A search over the biaxial strain in the (0001) plane for a chosen in-plane stress of ZnCdTe2 (R3m)

We determine, through calculations with PBE in the unnamed plane-wave code, the biaxial strain in the (0001) plane at which the in-plane stress of ZnCdTe2 (R3m) equals −0.8 GPa within 0.1 GPa. Runs were possible at -2, -1, +1 and +2 % and at no other settings, which limits the question to these points.

The first run, at +1 %, gives 0.7 GPa. The value so far was too high. Because more stretching needs more tensile stress, the next run used −1 %, which gave −0.8 GPa. The result falls within the tolerance, which ends the search after two runs.